To find which of 12 crystals that contain indium has an effective electron mass of 0.98 mₑ within 0.02 mₑ, I calculated the candidates one by one with rSCAN in VASP 6.6.1. The crystal structures had been relaxed with PBE before these calculations. The table below gives the band gap of every candidate, taken from earlier calculations.

```
candidate     structure  band gap (eV)
Al2GaInO6            Cm           3.17
InBN2               R3m           1.05
Al2GaInO6         P-6m2           2.38
GaIn2BiO6            R3           2.01
GaIn2BN4             Cm           0.62
Al3In2Sb4As        Imm2           0.71
GaInBi2O6            R3           3.46
YScInN3            Cmmm           0.85
MgIn2Cd2SiO8         Cm           1.50
In2SiO5            Pnma           2.64
Sc3Al2InN6         P4mm           0.83
GaInCu2O4         P-3m1           0.66
```

To choose among the candidates, I relied on earlier results for crystals that contain indium: in these, the effective electron mass is mostly larger where the band gap is larger.

The first candidate is GaInCu2O4, whose effective electron mass comes out as 0.46 mₑ. The value is below the target. Moving to a larger band gap, I calculated In2SiO5, whose band gap is 2.64 eV, and found 0.32 mₑ. Contrary to expectation, In2SiO5 ends up further from the target, a reminder that the band gap is not all that counts. I continued from this point. To raise the result, I turned to GaInBi2O6, which has a larger band gap of 3.46 eV. Its result is 0.97 mₑ. That is within the tolerance of the target, and I stopped the search at this crystal.